Calculations with LDA in SIESTA were made to find at which pressure the lattice parameter a of Li2GaAu (F-43m) would come to 5.88 Å, with a tolerance of 0.01 Å. Only the settings 0, 5, 10 and 15 GPa were open to calculation.

The value obtained in the first run, at 0 GPa, was 6.08 Å. So far the result had been too high. It is known that pressure usually shortens the lattice parameters. The search therefore moved to 5 GPa, and this gave 5.97 Å.

The last two runs, joined by a straight line, pointed to about 9.1 GPa. The next run was therefore made at 10 GPa, the nearest setting available, and gave 5.88 Å. This lay within the tolerance of the target, and the search ended there after three runs.